# Tuning the uniaxial stress of TiN (rock salt) by strain along [001] under uniaxial stress

At which strain along [001] under uniaxial stress does the uniaxial stress of TiN (rock salt) come to -6.38 GPa, to within 1.00 GPa? Calculations with MEAM in LAMMPS are used to find out. Only the settings -2, -1, +1 and +2 % can be run.

At +1 %, the calculated value is 5.75 GPa.

So far the value is too high. It is known that more stretching needs more tensile stress. The next setting is therefore -1 %, which gives -6.33 GPa. The deviation from the target is within the tolerance, which ends the search.